## Selecting among indium-doped crystals by their change in volume per atom

Using PET-OMat-S in UPET, we went through 10 indium-doped crystals one candidate at a time, looking for one with a change in volume per atom of 6.0 %, within 0.2 %. Earlier calculations give the distance to the site's neighbours for every candidate, as summarised in the following table.

| candidate | crystal structure | defect | mean distance to neighbours (Å) |
|---|---|---|---|
| CaMnF4 | I4/mcm | In-doped, cell of 24 atoms | 2.425 |
| YNbGe2O8 | I-4 | In-doped, cell of 24 atoms | 2.160 |
| CdSnPb4Te6 | P-3m1 | In-doped, cell of 36 atoms | 3.217 |
| SiGe | P3m1 | In-doped, cell of 36 atoms | 2.594 |
| Si6Ge5C | Pmm2 | In-doped, cell of 24 atoms | 2.541 |
| MoPb2 | P6_422 | In-doped, cell of 27 atoms | 3.278 |
| AlTlS2 | P6_3/mmc | In-doped, cell of 32 atoms | 2.606 |
| Mg2CdSnSe4 | P4/mmm | In-doped, cell of 32 atoms | 2.865 |
| Si5GeSnC5 | R3 | In-doped, cell of 24 atoms | 2.185 |
| Na3ScCl6 | P2_1/c | In-doped, cell of 40 atoms | 2.555 |

For indium-doped crystals, earlier results indicate that the change in volume per atom is mostly smaller where the distance to the site's neighbours is larger. We rely on this when choosing candidates.

The first candidate is In-doped Si6Ge5C, with a change in volume per atom of 3.1 %. The value lies below the target, so we move to In-doped YNbGe2O8, whose smaller distance to the site's neighbours of 2.160 Å should help. It gives 6.1 %. That result lies within the tolerance, which makes this crystal the one sought. The search took two runs in total.